Using LDA in the unnamed code, I look for the isotropic strain at which the pressure of Al2O3 (corundum) equals -15.15 GPa, within 0.70 GPa. You can choose among +0.75, +1.5, +2.25 and +3 %, since these are the settings at which runs can be done.

I start at +0.75 % and get -5.53 GPa.
With the value too high, I look at what we know: compressing the lattice raises the pressure. This points me to +2.25 %, and that run gives -15.06 GPa.
Close enough: the search finishes here, after two runs in total.